**Matching a wanted volume per atom within crystals of four elements**

The question is which of 12 crystals of four elements has a volume per atom of 16.86 Å³. A tolerance of 0.50 Å³ is allowed. Each candidate is calculated one at a time with PET-OMat-S in UPET.

The table below lists the known mean atomic mass of each candidate.

```
candidate,mean atomic mass (u)
BaHfAl2O6 (R3),46.6
Ba2ScTaO6 (Fm-3m),59.7
TiPtRuSi2 (I-4m2),80.0
La2Ga5In5Ni (I-4m2),96.9
CaLi2SiO4 (P3_121),18.3
CoAgPdPt (Pmmm),117.1
Al3Co3CuPt (P4mm),64.5
Cu2AuPdSn2 (P4/nmm),111.3
MnInNiCu (P4/mmm),73.0
Hg3Pb2SeS4 (Imm2),122.3
PtSiSnC (P3m1),88.5
CaRu2GeO6 (Fm-3m),41.1
```

Earlier results for crystals of four elements show a pattern. Those with a higher mean atomic mass mostly have a larger volume per atom. This guides the choice.

The first calculation is for MnInNiCu. It yields 14.27 Å³. The value is too low. We choose PtSiSnC, whose mean atomic mass is higher, at 88.5 u. It returns 16.76 Å³. The result meets 16.86 Å³. So this crystal is the answer.